We search 11 crystals of space group R3 that contain oxygen for a band gap of 2.552 eV. The tolerance is 0.100 eV. Candidates are calculated one after the other with AM05 in VASP 6.6.1. All geometries had been optimized with r2SCAN before this work.

Below, each candidate appears with its known mean atomic mass.

| candidate | mean atomic mass (u) |
|---|---|
| MgTiZnSnO6 | 35.23 |
| AlRu2BiO6 | 53.41 |
| Cd2SiSnO6 | 46.76 |
| Sc2AlBiO6 | 42.19 |
| Na2TaNbO6 | 41.58 |
| Zn2SiSnO6 | 37.35 |
| AlFe2BiO6 | 44.36 |
| Mg2SiSnO6 | 29.14 |
| Sc2GaInO6 | 37.04 |
| Ti2AlCuO6 | 28.23 |
| TiZn2SnO6 | 39.33 |

The choice follows a trend from earlier results for crystals of space group R3 that contain oxygen: where the mean atomic mass is higher, the band gap is mostly smaller. First, Mg2SiSnO6: the band gap is 3.712 eV. Too high, so a crystal with a higher mean atomic mass is tried: Sc2GaInO6, at 37.04 u, which gives 3.338 eV. Since the value is too high, we try Sc2AlBiO6. Its mean atomic mass of 42.19 u is higher. The result is 2.560 eV. This crystal is the one sought, and the search stops.